Here we search for the biaxial strain in the (0001) plane that brings the mean nearest-neighbour distance of GaInAsN (P3m1) to 2.1944 Å within 0.0006 Å, using PET-MAD-S 1.6+D3(BJ) in UPET 0.3.1. Keep in mind that runs are possible only at -1, 0, +1 and +2 %.

We begin with 0 %, which gives 2.1900 Å. At this point the value is too low. Recall that stretching a crystal usually moves its atoms apart. Following this, we move to +2 %, which gives 2.1983 Å.

Drawing a straight line through the last two points, we expect the target at about +1.1 %. At +1 %, the nearest setting we can use, the result is 2.1942 Å. This matches the target of 2.1944 Å within the tolerance, so the search stops after three runs.